Task: find the share of Se replaced by S at which Cu2HgSnSe4 (I-42m) has a lattice parameter c of 11.0837 Å (tolerance 0.0300 Å). Calculations are run with r2SCAN in VASP. Runs are possible only at the following settings: 0, 25, 50, 75 and 100 %.

The first run is made at 100 %. Result: 10.9296 Å. Since the first run, at the outermost setting, came out too low, the search is confined to the settings on one side of it. The next run, at 50 %, gave 11.2267 Å. By a straight line through the two latest results, the target lies at about 74 %. The run at 75 %, nearest to it, gives 11.0751 Å. This meets the target of 11.0837 Å within the tolerance. No further runs were made.